The mean nearest-neighbour distance of SnSe2 (CdI2 type) is to be brought to 2.7270 Å, within 0.0005 Å, by adjusting the strain along [11-20] under uniaxial stress. All runs use PBE+D3(BJ) in VASP. The admissible settings are limited to 0, +0.75, +1.5 and +2.25 %.

The first run, at 0 %, gives 2.7314 Å. An extreme setting was used for the first run, and the resulting value exceeded the target. The remaining settings all lie on one side of it. Of these, +1.5 % came next and gave 2.7254 Å. On a linear estimate from the last two runs, about +1.10 % is required. The run at +0.75 %, closest to this, gives 2.7280 Å. Although the target of 2.7270 Å lies between the results for the neighbouring settings +0.75 % and +1.5 %, neither is within the tolerance. The closest result belongs to +0.75 %, namely 2.7280 Å. By linear interpolation, the target would be reached at approximately +1.04 %.